We sought, among 12 crystals that contain gold, a crystal with a formation energy of -0.585 eV/atom to within 0.050 eV/atom. Candidates were calculated one after another with PBE+U using VASP.

The known values of the mean atomic mass for the candidates are given in the following table.

```
candidate     structure  mean atomic mass (u)
Ba5EuZn2Au20       Pmm2                 175.3
GdAu3Pb6           Cmcm                 199.1
K4MnAuO5           Cmcm                  44.4
Li2Gd3Au7Sn2       Pnnm                 150.1
Na4FeAuO5          Cmcm                  38.6
GdAu2Sb2         P2_1/m                 158.9
CoAuF3             R-3c                  62.6
NiAuF4             Cmmm                  55.3
Gd2Al6AuSi4        R-3m                  60.4
Gd3Au5Ru            R-3                 173.1
Gd3Au3As4         I-43d                 136.2
Mn2AgAuF6           P-1                  52.9
```

Among crystals that contain gold, a higher mean atomic mass has mostly been found together with a higher formation energy in earlier results, and the selection of candidates was guided accordingly.

For Gd3Au3As4, the first candidate, the calculation yields -0.820 eV/atom. As the result falls short of the target, we turned to a crystal with a higher mean atomic mass, namely GdAu2Sb2 (158.9 u), which yields -0.467 eV/atom. A straight line through the two most recent results meets the target at a mean atomic mass near 151.3 u. The nearest remaining candidate, Li2Gd3Au7Sn2 with 150.1 u, gives -0.584 eV/atom. As this value matches the target within the tolerance, the search ends with this crystal, after three runs in total.